RbI (rock salt): finding the pressure that gives the wanted minimum direct gap

This report tracks a search: we vary the pressure for RbI (rock salt) until its minimum direct gap reaches 5.350 eV within 0.030 eV, calculating with HSE06 in Quantum ESPRESSO. A relaxation with PBEsol provides the crystal structures for these calculations. At present the workflow accepts just the settings 0, 1, 2 and 4 GPa.

The first result is 5.022 eV, at 0 GPa. At the outermost setting the first run gives a value that is too low. The remaining candidates all lie on one side, and the next run, with 2 GPa, gives 5.345 eV. The value is close enough to 5.350 eV, so no further runs follow.